The exercise asked at which biaxial strain in the (010) plane the density of ZrHf4Ti3O4 (Cm) reached 9.926 g/cm³, within 0.020 g/cm³. Calculations with MACE-MPA-0 in MACE 0.3.16 were used to answer it. Calculations were limited to the settings -1.6, -0.8, 0, +0.8 and +1.6 %.

The first run, at 0 %, gave 9.765 g/cm³. The result so far was too low. Since stretching a crystal usually lowers its density, the next run used −1.6 %, which gave 9.939 g/cm³. This fell within the tolerance, so the search was complete after two runs. Interpolated between the runs, the value of 9.926 g/cm³ itself corresponded to about −1.480 %.